The search described below seeks the share of Zr replaced by Hf at which ZrSiSe (P4/nmm) has a lattice parameter a of 3.570 Å, within 0.002 Å, with every run done with PBEsol in VASP. Runs are available at 0, 25, 50, 75 and 100 % and at no other settings, which means the setting in question can only be one of these.

At 75 %, the first value obtained is 3.556 Å. As the result is too low and the direction of change is not yet known, the next run is placed at 100 %, which yields 3.548 Å. A straight line through the last two runs reaches the target at about 31 %, so the nearest available setting, 25 %, is taken next and gives 3.574 Å. The runs at 25 % and 75 % fall on either side of the target, and a run at 50 %, between them, gives 3.569 Å. Since the value is within the tolerance, the search ends at this run, having used four runs in total. Interpolated between the runs, the setting for exactly 3.570 Å comes to about 45.0 %.

Taken together, the runs described above are summarized below in the order of their execution.

| share replaced (%) | a (Å) |
|---|---|
| 75 | 3.556 |
| 100 | 3.548 |
| 25 | 3.574 |
| 50 | 3.569 |